## Searching crystals of space group I4mm for a target volume per atom

Which of these 14 crystals of space group I4mm reaches a volume per atom of 15.3 Å³, to within 0.3 Å³? To find out, we run PBEsol calculations in VASP 6.6.1, one crystal after another. We already have the mean atomic mass of all candidates. Here it is:

| candidate | mean atomic mass (u) |
|---|---|
| EuIn2SiGe | 96.5 |
| HfTiCrN3 | 53.4 |
| SrLaCuO4 | 50.6 |
| CoIrRuSi6 | 57.9 |
| CoCuAu4Sn2 | 143.5 |
| Sc2Hf2CuAg3 | 104.3 |
| ZrHf2C2N | 81.0 |
| NaAgHgO2 | 72.7 |
| AlCoAg | 64.6 |
| RbLaTiO4 | 48.0 |
| KNaMgF4 | 23.2 |
| IrWO5 | 65.2 |
| CeGaNi2P | 71.6 |
| Ti2VCN2 | 31.1 |

The search draws on a trend seen in earlier results for crystals of space group I4mm: a higher mean atomic mass mostly comes with a larger volume per atom. First up is Sc2Hf2CuAg3. The calculation gives a volume per atom of 18.5 Å³. That is too high, so we move to a crystal with a lower mean atomic mass: NaAgHgO2, at 72.7 u. It gives 15.3 Å³. This crystal meets the target within the tolerance. The search took two runs in total.